The search concerns 10 germanium-doped crystals, of which one with a maximum gap near the Fermi level of 1.27 eV (within 0.04 eV) is wanted. Each maximum gap near the Fermi level is calculated separately with r2SCAN in the unnamed code.

The table below lists the distance to the site's neighbours of the candidates as known from earlier calculations.

```
candidate    crystal structure                      defect  mean distance to neighbours (Å)
BAs                zinc blende  Ge-doped, cell of 54 atoms                             2.31
ScInCdO4                   R3m  Ge-doped, cell of 28 atoms                             2.00
In3CuP2Te2               P-4m2  Ge-doped, cell of 32 atoms                             2.58
AlGaSbAs                  Pmm2  Ge-doped, cell of 32 atoms                             2.47
AlGaO3                     R32  Ge-doped, cell of 40 atoms                             2.04
SnS                       Pnma  Ge-doped, cell of 32 atoms                             2.76
AlIn5As2P4                  Cm  Ge-doped, cell of 36 atoms                             2.56
GaAlP2                  Pmc2_1  Ge-doped, cell of 32 atoms                             2.42
ZnCuAgSnSe4                I-4  Ge-doped, cell of 32 atoms                             2.42
CuAg2PSe4                  I-4  Ge-doped, cell of 40 atoms                             2.38
```

Among germanium-doped crystals, a smaller maximum gap near the Fermi level is mostly seen where the distance to the site's neighbours is larger, according to earlier results. This guides the selection.

As the first candidate, Ge-doped CuAg2PSe4 is calculated, and its maximum gap near the Fermi level comes out as 0.57 eV. As the value is too low, Ge-doped BAs is calculated next, its distance to the site's neighbours being smaller at 2.31 Å. The result is 1.27 eV. This crystal is therefore the one sought, and the search is ended.